Share of Se replaced by Te needed to reach a target lattice parameter a in Nb2Se3S (single layer)

At which share of Se replaced by Te does the lattice parameter a of Nb2Se3S (single layer) reach 3.471 Å, within 0.006 Å? This is answered here by calculations with PBEsol in GPAW. Keep in mind that runs exist only for 0, 33.3, 66.7, 83.3 and 100 %, so the answer must be one of these settings.

A first calculation at 33.3 % yields 3.422 Å. The value is below the target. One run alone does not show the direction, so we try 66.7 % next and obtain 3.430 Å. The direction was right but the step too short. A run further on, at 83.3 %, gives 3.470 Å. That result is close enough to the target of 3.471 Å, and no further runs are needed.